Calculations with CP2K 2026.2 at the PBEsol level were carried out candidate by candidate to find which of 12 crystals of space group Cm has a formation energy of -2.4052 eV/atom within 0.0900 eV/atom. The previously known mean atomic masses of the candidates are collected in the following table.

```
candidate    mean atomic mass (u)
Al8In2Sb5P5                  60.5
Sr3CdSiGe4                   77.1
RuTeS                        86.9
NiPt6IrSi8                  102.9
ZrHf2Pb3O9                   80.9
Ge2Bi2Te5                   133.5
NbWAsP3                      74.1
HfIn2SiO7                    49.8
ZnCd3Te4                    114.1
Co2NiPt5Si8                  86.0
NaLaZrHfO6                   52.8
WGeO5                        48.1
```

Among crystals of space group Cm, a higher mean atomic mass has mostly gone with a higher formation energy in earlier results, and the choice of candidates is guided by this.

The first candidate is Sr3CdSiGe4, with a calculated formation energy of -0.4241 eV/atom. The value lies above the target, and the next candidate, HfIn2SiO7, has a lower mean atomic mass of 49.8 u. It yields -2.4004 eV/atom. The target of -2.4052 eV/atom is met by HfIn2SiO7, with -2.4004 eV/atom, after two runs.